The biaxial strain in the (100) plane at which the volume per atom of Li4Fe3MoP4 (Amm2) reaches 13.91 Å³, within 0.03 Å³, is sought. It is determined by calculations with PBE in VASP. The available settings are restricted to -3, -2, -1 and 0 %.

Starting at 0 %, the calculation yields 14.11 Å³. The current value being too high, the next setting is taken on the side indicated by the fact that stretching a crystal usually gives it more volume. At -1 %, 13.93 Å³ is found. The result agrees with the target, 13.91 Å³, to within the tolerance. The search is therefore stopped.